**Density of Au2P3 (C2/m) as a function of share of P replaced by As**

PBEsol calculations in Quantum ESPRESSO 7.5 locate the share of P replaced by As that gives Au2P3 (C2/m) a density of 8.70 g/cm³, within 0.04 g/cm³. The available runs cover 0, 16.7, 66.7, 83.3 and 100 % and no settings in between.

Starting at 100 %, the result is 9.44 g/cm³.

The search opens at the extreme end of the range, and the result there is too high. That leaves settings on one side only. We run 83.3 % next and obtain 9.27 g/cm³.

The straight line through the two latest runs hits the target at about 27 %. We take 16.7 %, the nearest setting, and obtain 8.87 g/cm³.

That moves toward the target but falls short, so we continue to 0 % and get 8.72 g/cm³.

This lies within the tolerance around the target of 8.70 g/cm³, so the search stops after four runs.